The question is this. At what biaxial strain in the (010) plane does the density of Cd3Se3O10 (P2_1) reach 5.313 g/cm³, within 0.020 g/cm³? We answer it with PBEsol calculations in VASP. Only a fixed set of settings is allowed: -4.5, -3, -1.5 and 0 %.

We start at −3 %. The result is 5.517 g/cm³.

The current value is too high. It is known that stretching a crystal usually lowers its density. This points towards 0 %, which gives 5.314 g/cm³.

This meets the target of 5.313 g/cm³. We stop here.